This record follows a search for the biaxial strain in the (10-10) plane that brings the density of ZrNb5N6 (R32) to 7.777 g/cm³, within 0.030 g/cm³. All runs used PET-MAD-S 1.6 in UPET. Calculations are available only at the following settings: 0, +1.5, +3 and +4.5 %.

The first run, at 0 %, gives 8.120 g/cm³.

At this point the result is too high. It is known that stretching a crystal usually lowers its density. The search therefore continues with +1.5 %, and the value becomes 7.940 g/cm³.

A straight line through the last two runs reaches the target at about +2.9 %. The nearest setting available is +3 %, which gives 7.762 g/cm³.

This meets the target within the tolerance. In total the search took three runs.